### Selecting one of the crystals of space group P2_1 by volume per atom

I looked among 11 crystals of space group P2_1 for a volume per atom of 15.7 Å³, within 0.4 Å³. The volume per atom was calculated for one candidate after another, with r2SCAN in VASP. For all candidates, the mean atomic mass was known beforehand. It is listed here.

```
candidate    mean atomic mass (u)
NbVO4                          35
NiRuSiGe                       65
Pd2SiGe                        78
VPb2Se2ClO8                    56
TaAlO4                         45
ZrHfO4                         56
Pd2Sb2PBr                      95
InNi2Sb                        88
Co2SiGe                        55
Ba2SnPbS4                      91
ZnI2O6                         46
```

I relied on a trend seen in earlier results for crystals of space group P2_1: where the mean atomic mass is higher, the volume per atom is mostly larger as well.

1. The first candidate is NiRuSiGe, and its volume per atom comes out as 12.7 Å³.
2. Too low, so I looked for a higher mean atomic mass and took Pd2SiGe (78 u). The result is 15.6 Å³.

This crystal meets the target of 15.7 Å³, and I ended the search here.